### Finding a crystal with a given maximum gap near the Fermi level among point defects in crystals that contain silicon

Which of 9 point defects in crystals that contain silicon has a maximum gap near the Fermi level of 2.7 eV, within 0.1 eV? The maximum gap near the Fermi level is calculated for one candidate at a time with PBEsol in Quantum ESPRESSO 7.5.

Known changes in volume per atom from earlier calculations, one per candidate:

| candidate | crystal structure | defect | change in volume (%) |
|---|---|---|---|
| Ca3SiO5 | R3m | Cl-doped, cell of 27 atoms | 5.6 |
| Sc2SiGeO7 | Cm | 7.14% N | 1.3 |
| TiSi3O8 | Immm | P-doped, cell of 36 atoms | 13.0 |
| SiGeO4 | I4_1md | In-doped, cell of 36 atoms | 3.4 |
| SiGeN2O | P2_1 | 16.7% B | -2.5 |
| SiC | wurtzite | P-doped, cell of 36 atoms | -0.4 |
| Si3GeO8 | Immm | Bi-doped, cell of 36 atoms | 7.3 |
| CaLi2SiO4 | I-42m | Ge-doped, cell of 32 atoms | 1.6 |
| SiSn3O8 | Cmmm | Cl-doped, cell of 24 atoms | 8.4 |

Among point defects in crystals that contain silicon, a larger change in volume per atom has mostly gone with a smaller maximum gap near the Fermi level in earlier results, and the search uses this.

1. The first calculation, for Bi-doped Si3GeO8, gives a maximum gap near the Fermi level of 1.0 eV.
2. The result lies below the target. A crystal with a smaller change in volume per atom comes next, Sc2SiGeO7 with 7.14% N (1.3 %), and gives 2.7 eV.

With this result, the crystal fits the target of 2.7 eV, and no further candidates are needed. The search took two runs.